## Matching a target volume per atom within a set of crystals of space group I4/m

We search 15 crystals of space group I4/m for a crystal with a volume per atom of 13.000 Å³, accepting deviations up to 0.200 Å³. Each candidate is calculated separately with PBE in the unnamed plane-wave code. The candidates are listed below together with their mean atomic mass, which is known beforehand.

| candidate | mean atomic mass (u) |
|---|---|
| Sr2TiRuO6 | 42.02 |
| Sr2NiTeO6 | 45.75 |
| MgCd2WO6 | 52.90 |
| Mg4CdO5 | 28.96 |
| Ca2TaRuO6 | 45.82 |
| Sc2AlRuO6 | 31.40 |
| In2Te5 | 123.95 |
| Ca2TaBiO6 | 56.61 |
| Sr2ZrTiO6 | 41.03 |
| Y2ScTiO6 | 36.66 |
| TiRuPb2O6 | 65.93 |
| Sr2NiWO6 | 51.38 |
| VO2 | 27.65 |
| Mg4ZnO5 | 24.26 |
| Sr2TiSnO6 | 43.78 |

For crystals of space group I4/m, earlier results indicate that a higher mean atomic mass mostly comes with a larger volume per atom, so the next candidate is picked accordingly. The calculation for In2Te5, the first candidate, yields 36.933 Å³. Because the last result is too high, we move to Y2ScTiO6, whose mean atomic mass of 36.66 u is lower. The calculation yields 12.034 Å³. The straight line through the last two results hits the target near 40.05 u in mean atomic mass. Of the crystals left, Sr2ZrTiO6 is nearest, with 41.03 u. It comes out at 13.159 Å³. This crystal thus meets the target within the tolerance, which concludes the search after three runs.